**Target minimum direct gap across crystals of two elements**

Which of 15 crystals of two elements has a minimum direct gap of 5.578 eV, within 0.100 eV? The minimum direct gap is calculated with PBEsol in Elk 10.4.9, one candidate at a time. Structures come from a prior relaxation with r2SCAN. The mean atomic mass is already known for every candidate:

| candidate | structure | mean atomic mass (u) |
|---|---|---|
| InP | wurtzite | 72.90 |
| BeSe | zinc blende | 43.99 |
| InO | I4/mmm | 65.41 |
| SrS | rock salt | 59.84 |
| ZnTe | zinc blende | 96.49 |
| CsI | CsCl type | 129.91 |
| SiO2 | Fd-3m | 20.03 |
| CaTe | NiAs type | 83.84 |
| GaN | zinc blende | 41.87 |
| ZrO2 | Pbcn | 41.07 |
| HgTe | P3_121 | 164.09 |
| GaP | zinc blende | 50.35 |
| AlO | I4/mmm | 21.49 |
| GeC | P6_3mc | 42.32 |
| BP | zinc blende | 20.89 |

For crystals of two elements, earlier results show mean atomic mass and minimum direct gap mostly moving in opposite directions. A higher mean atomic mass therefore points to a smaller minimum direct gap.

For InP, the first candidate, the minimum direct gap comes out as 0.553 eV.

This is too low, so the next candidate has a lower mean atomic mass: BP, at 20.89 u. It gives 3.371 eV.

Since the result lies below the target, SiO2 comes next, with a lower mean atomic mass of 20.03 u. Its value is 5.536 eV.

With this result, the crystal sought is found after three runs.